**Matching a target effective hole mass within a set of crystals that contain lithium**

This page tracks a search through 12 crystals that contain lithium for an effective hole mass of 0.9 mₑ within 0.1 mₑ, with each candidate calculated separately in VASP at the mBJ level. The geometries were taken from an earlier relaxation with PBEsol. Below is the minimum direct gap of every candidate as obtained in earlier calculations.

| candidate | structure | minimum direct gap (eV) |
|---|---|---|
| Li4CuAuSb2 | R3m | 0.37 |
| LiTaNbHO6 | R3 | 4.07 |
| Li8CeO6 | R-3 | 2.63 |
| Li2O | antifluorite | 7.50 |
| Li2SnO2 | P-3m1 | 1.65 |
| LiAu7O4 | C2/m | 0.82 |
| Li6AsPO8 | P23 | 6.92 |
| Cs3LiGe4 | Pnma | 1.45 |
| LiBeP | P4/nmm | 2.23 |
| Li2S | Pnma | 5.37 |
| Li2TiZnH8 | P-1 | 2.09 |
| K3LiGe4 | Pnma | 1.85 |

Among crystals that contain lithium, a larger minimum direct gap has mostly gone together with a larger effective hole mass in earlier results. We use this to choose the next candidate.

A first calculation for Li2TiZnH8 gives an effective hole mass of 2.1 mₑ.

Because the result is too high, we choose Li4CuAuSb2 next, whose minimum direct gap of 0.37 eV is smaller. Its value is 0.1 mₑ.

From a straight line through the previous two points, the target should correspond to a minimum direct gap near 1.06 eV. LiAu7O4, with 0.82 eV, is the closest candidate left and comes out at 0.4 mₑ.

The linear estimate from the last two results is a minimum direct gap of about 1.57 eV, so we take Li2SnO2, whose minimum direct gap of 1.65 eV is nearest among those left. It gives 1.1 mₑ.

A linear estimate based on the last two results points to a minimum direct gap of about 1.41 eV. Among the candidates still open, Cs3LiGe4 (1.45 eV) is nearest, giving 1.0 mₑ.

That matches the target of 0.9 mₑ closely enough, and this crystal is the one the search was after.